### Tuning the volume per atom of AlBN2 (P3m1) by biaxial strain in the (0001) plane

This section determines the biaxial strain in the (0001) plane for which the volume per atom of AlBN2 (P3m1) is 7.96 Å³ within 0.03 Å³. All runs use PBE in VASP. Runs are available at -3.6, -2.4, -1.2 and 0 % and at no intermediate or further settings.

Starting at 0 %, the calculated value is 8.35 Å³. The result so far is too high. Since stretching a crystal usually gives it more volume, the next run used −1.2 %, which gave 8.19 Å³. Drawing a straight line through the last two points puts the target near −2.9 %. The run at −2.4 %, the nearest available setting, gives 8.02 Å³. The change was in the right direction but too small. Going further, to −3.6 %, gives 7.85 Å³. The target of 7.96 Å³ lies between the results for −3.6 % and −2.4 %, which are neighbouring settings, but neither result is within the tolerance. The closest is −2.4 %, with 8.02 Å³. A straight line between the two results reaches the target at about −2.8 %.